# The volume per atom of V2GaC (P6_3/mmc) as a function of biaxial strain in the (10-10) plane: locating a target value

We look for the biaxial strain in the (10-10) plane that brings the volume per atom of V2GaC (P6_3/mmc) to 11.77 Å³, allowing a tolerance of 0.04 Å³. The calculations use PBEsol in the unnamed plane-wave code. Since calculations could be done at -2.4, -1.2, 0, +1.2 and +2.4 % only, the question must be answered among these values.

A first calculation at -2.4 % yields 11.21 Å³.

The value so far is too low. Since stretching a crystal usually gives it more volume, the next setting to try is 0 %, which gives 11.59 Å³.

Fitting a straight line to the last two runs puts the target at about +1.1 %. We take +1.2 %, as close as we can get, and find 11.79 Å³.

This meets the target: at +1.2 % the result is 11.79 Å³, after three runs in all.